**Identifying a crystal with a given volume per atom among crystals of four elements**

We search 14 crystals of four elements for one with a volume per atom of 12.12 Å³ to within 0.80 Å³. Candidates are calculated one after another using PBE in VASP.

As a guide, the known values of the mean atomic mass are listed below for each candidate.

\begin{tabular}{lrr}
\hline
candidate & structure & mean atomic mass (u) \\
\hline
K2CuBiBr6 & Fm-3m & 83.01 \\
PdPt3Si2Ge2 & Pm & 111.64 \\
YSc2Al2N5 & Immm & 30.28 \\
Mn4Te2SeS & R3m & 73.25 \\
Al2GaInO6 & P-3m1 & 33.45 \\
NaZn3CrSi & C2/m & 49.87 \\
ZrHfTi2N2 & P2\_1 & 65.58 \\
Y2MnNiO6 & P-6m2 & 38.74 \\
CsCuAuCl3 & Ama2 & 83.30 \\
Tb3AlFeS7 & P6\_3 & 65.34 \\
CrCoNi2B4 & Pm & 33.94 \\
CsTeSeO6 & Imma & 48.39 \\
Na4MgTe2Br2 & I4/mmm & 59.03 \\
Sr2ZrHfO6 & P4mm & 54.09 \\
\hline
\end{tabular}

In crystals of four elements, as earlier results show, those with a higher mean atomic mass mostly also have a larger volume per atom. The search is directed accordingly.

We start with Al2GaInO6, which gives 10.56 Å³. With the result below the target, we continue with Y2MnNiO6, whose mean atomic mass is higher at 38.74 u. It gives 12.46 Å³. This value agrees with the target of 12.12 Å³ within the tolerance, so this crystal is the one looked for.